Dependence of the basal-plane lattice thermal conductivity at 300 K of CdSe (wurtzite) on pressure

At which pressure does CdSe (wurtzite) reach a basal-plane lattice thermal conductivity at 300 K of 6.15 W/(m K), within 0.08 W/(m K)? This is determined by calculations with PBEsol in VASP. Runs exist for 0, 0.5, 1 and 1.5 GPa only. Other settings are not covered.

Starting value: 7.30 W/(m K) at 0 GPa.

Result of the first run, at an extreme setting: too high. Settings on one side are therefore excluded, and 1 GPa is run next. It gives 6.17 W/(m K).

This value meets the target within the tolerance, and the search is finished after two runs.